# Target minimum optical phonon frequency: a search among crystals of space group Amm2

Which of these 9 crystals of space group Amm2 has a minimum optical phonon frequency of 49.78 cm⁻¹, to within 4.00 cm⁻¹? We find out by calculating candidates one after another with PBEsol in the unnamed plane-wave code. Here is the bulk modulus of each candidate, taken from earlier calculations:

\begin{tabular}{lr}
\hline
candidate & bulk modulus (GPa) \\
\hline
NiPdSi & 188.3 \\
La2SiGe & 69.5 \\
Al2Ga2SbP3 & 73.8 \\
WMoSi3Ge & 215.6 \\
Al3NiCuRu & 153.4 \\
WMoSi2Ge2 & 205.5 \\
TaW2CN2 & 386.4 \\
Al2In2BiP3 & 62.2 \\
AlIn3BiAs3 & 51.0 \\
\hline
\end{tabular}

Within crystals of space group Amm2, the minimum optical phonon frequency is mostly higher when the bulk modulus is higher, based on earlier results. We lean on that here.

We start with NiPdSi. Its minimum optical phonon frequency is 73.88 cm⁻¹. Too high. Next is Al3NiCuRu, whose bulk modulus is lower at 153.4 GPa, and it gives 116.20 cm⁻¹. The result for Al3NiCuRu goes the opposite way from what the rule of thumb suggests. Clearly more than bulk modulus is at play here. We keep going. Since the value is too high, we try AlIn3BiAs3, which has a lower bulk modulus of 51.0 GPa. Result: 10.88 cm⁻¹. Linear estimate from the last two results: a bulk modulus of about 88.8 GPa. Among the candidates left, Al2Ga2SbP3 is closest (73.8 GPa) and gives 47.77 cm⁻¹. This is the crystal we were looking for, so the search stops after four runs.